The goal is a minimum direct gap of 0.732 eV for Si3Ge (Cmcm), within 0.010 eV. The setting varied is the strain along [001] under uniaxial stress. Calculations use r2SCAN in GPAW 26.7.0. Runs are possible only at the following settings: 0, +1.5, +3 and +4.5 %.

Run one uses 0 %. It yields 0.763 eV. The first run used the setting at one end of the range, and its value is too high. Only settings on one side of it remain. The next run uses +1.5 %. It gives 0.727 eV. This meets the tolerance. The workflow ends the search. An interpolation between the runs puts the exact value of 0.732 eV at about +1.29 %.